The aim is to find the pressure that gives Zr3PbO4F6 (Fm-3m) a band gap of 2.57 eV, to within 0.02 eV. We run calculations with AM05 in VASP 6.6.1 to find it. Before these calculations, the structures had been relaxed with a different method, PBEsol. The runs are limited to 0, 4, 8, 12 and 16 GPa.

At 0 GPa, the first run gives 2.81 eV. The search started at one end of the range, and the result was too high. That leaves only the settings on one side. I chose 8 GPa for the next run. The result was 2.66 eV. The last two runs give a linear estimate of about 12.8 GPa. The nearest available setting is 12 GPa. It gives 2.58 eV. That is close enough to the target of 2.57 eV. The search stops here.